### A target effective electron mass among crystals of two elements

We look for an effective electron mass of 0.374 mₑ, to within 0.030 mₑ, among 12 crystals of two elements, calculating the candidates one by one with rSCAN in Quantum ESPRESSO 7.5. All structures used here had first been relaxed with r2SCAN.

Before starting, we gather the band gaps of the candidates from earlier calculations, as shown in the table below.

| candidate | structure | band gap (eV) |
|---|---|---|
| AgI | zinc blende | 1.73 |
| CuI | zinc blende | 1.66 |
| SiO2 | P6_3/mmc | 5.99 |
| AgCl | rock salt | 1.39 |
| NaCl | rock salt | 5.87 |
| SrO2 | I4/mmm | 3.48 |
| SrS2 | I4/mmm | 1.83 |
| YCl3 | P6_3/m | 4.51 |
| Li3P | P6_3/mmc | 1.04 |
| ZnS | wurtzite | 2.71 |
| NaBr | rock salt | 4.84 |
| Li3N | P6_3/mmc | 1.76 |

For crystals of two elements, earlier results suggest that the effective electron mass is mostly larger where the band gap is larger. We let this guide the search.

The first candidate is SiO2, and its effective electron mass comes out as 0.593 mₑ.

To bring the result down, we choose NaBr, whose band gap is smaller at 4.84 eV. The calculation gives 0.320 mₑ.

That is too low, so next comes a crystal with a larger band gap: NaCl, whose band gap is 5.87 eV. It gives 0.398 mₑ.

With this result inside the tolerance, the search has found its crystal after three runs.